**Selection by formation energy among crystals of space group P3m1**

This section searches 13 crystals of space group P3m1 for one whose formation energy is 0.333 eV/atom, within 0.060 eV/atom. Each candidate is calculated separately with LDA in VASP 6.6.1. The volume per atom of each candidate, known from earlier calculations, is listed in the following table.

```
candidate,volume per atom (Å³)
TaNbN2,12.6
ZrCr2MoN4,9.2
TaWSeS3,18.3
Al3In3Sb5P,29.6
SiSnPb2,32.7
GaIn2N3,13.8
InAuSeS,24.8
Sc2Al3GaN6,9.3
Si3GeSnC3,13.7
TaCrWP3,13.7
Ta4WCN4,10.5
TiNbCN,10.0
CuSbS2,20.8
```

For crystals of space group P3m1, a larger volume per atom has in earlier results usually been accompanied by a higher formation energy. The next candidate was selected accordingly. The first candidate is ZrCr2MoN4, with a calculated formation energy of −0.993 eV/atom. The value falls short of the target. The next candidate therefore has a larger volume per atom: InAuSeS, at 24.8 Å³, which gives −0.252 eV/atom. Since the result is too low, SiSnPb2 is chosen next for its larger volume per atom of 32.7 Å³. Its calculated value is 0.359 eV/atom. This crystal is therefore the one sought.